Crystals with the rock-salt structure screened for a given density

Among 13 crystals with the rock-salt structure, we looked for a crystal with a density of 1.632 g/cm³, within 0.200 g/cm³. Each candidate was calculated separately with revPBE in VASP 6.6.1.

The table below gives the mean atomic mass of every candidate, which was known beforehand.

| candidate | mean atomic mass (u) |
|---|---|
| CaO | 28.04 |
| AlCl | 31.22 |
| BiTe | 168.29 |
| PbSe | 143.09 |
| PbS | 119.63 |
| InAs | 94.87 |
| PbTe | 167.40 |
| NdN | 79.12 |
| TaN | 97.48 |
| NiO | 37.35 |
| ZrC | 51.62 |
| CdSe | 95.69 |
| InHg | 157.70 |

For crystals with the rock-salt structure, earlier results had shown that the mean atomic mass and the density mostly rose together, with a higher mean atomic mass giving a higher density. We relied on this when choosing.

The first candidate was BiTe, whose density came out at 7.943 g/cm³. Since the value was too high, the next candidate had a lower mean atomic mass. This was ZrC, with a mean atomic mass of 51.62 u, and it gave 6.493 g/cm³. With the result too high, we chose AlCl, whose mean atomic mass of 31.22 u was lower. Its calculation gave 1.751 g/cm³. That result matched 1.632 g/cm³ within the tolerance, so the search stopped after three runs.